Calculations with MACE-MPA-0 in MACE 0.3.16 were used to find the biaxial strain in the (010) plane at which LaLuTaNbO8 (P2) has a mean nearest-neighbour distance of 2.0089 Å, within 0.0020 Å. Runs can only be carried out at the following settings: -2, -1, 0, +1 and +2 %.

The search was started at 0 %, where 1.9986 Å was obtained. The run so far gave a value that is too low, and stretching a crystal usually moves its atoms apart. This points towards +2 %, which was run next and gave 2.0134 Å.

The last two runs, joined by a straight line, reach the target at about +1.4 %. The run at +1 %, the nearest available setting, gave 2.0057 Å. Neither +1 % nor +2 % gives a result within the tolerance, although the target of 2.0089 Å lies between their results and no available setting lies between them. The closest value, 2.0057 Å, was obtained with +1 %. The target would be reached at about +1.4 % on a straight line between the two.